## Setting the volume per atom of TaNbC2 (P-6) by varying the biaxial strain in the (10-10) plane

We look for the biaxial strain in the (10-10) plane that brings the volume per atom of TaNbC2 (P-6) to 11.83 Å³, allowing a tolerance of 0.01 Å³. The calculations use PBEsol in VASP 6.6.1. Calculations are available only at -3, -2, -1 and 0 %, so the answer has to be one of these settings.

At 0 %, the starting point, the result is 11.93 Å³. At present the result is too high. We know that stretching a crystal usually gives it more volume, and this points towards -1 %. That setting gives 11.85 Å³.

Moving in the same direction again, to -2 %, gives 11.82 Å³. That is close enough to 11.83 Å³, and the search stops after three runs. For the record, interpolating between the runs gives about -1.67 % as the setting for exactly 11.83 Å³.